Finding the pressure that gives Sr2ZrPbO6 (Fm-3m) its desired minimum direct gap

The aim here is to find the pressure at which Sr2ZrPbO6 (Fm-3m) attains a minimum direct gap of 3.766 eV, to within 0.030 eV. The answer comes from calculations with r2SCAN, run in VASP. Within this study, a crystal can be computed at 0, 2.5, 5 and 7.5 GPa only.

An initial run is made at 0 GPa, and it gives 3.227 eV. Since the first run already used an extreme setting and its result came out too low, there was no choice about the direction of the next step. That step was 2.5 GPa, with a result of 3.412 eV. A straight line through the last two runs reaches the target at about 7.3 GPa. The nearest available setting is 7.5 GPa, which gives 3.757 eV. With this result inside the tolerance, the search is complete after three runs.